Calculations with PET-MAD-S 1.6 in UPET are used to find the strain along [0001] under uniaxial stress at which the volume per atom of Ba3SrNb2O9 (P-3m1) comes to 15.811 Å³, allowing a deviation of 0.020 Å³. The available settings are restricted to -2, -1, 0, +1 and +2 %, and no intermediate values can be computed.

The search begins at 0 %, where the value obtained is 15.658 Å³.

At this stage the result is too low. It is known that stretching a crystal usually gives it more volume, and the search therefore moves to +2 %, where the value is 15.823 Å³.

This value lies within the tolerance, so no further runs are needed.

If one interpolates between the runs, the setting for exactly 15.811 Å³ is about +1.85 %.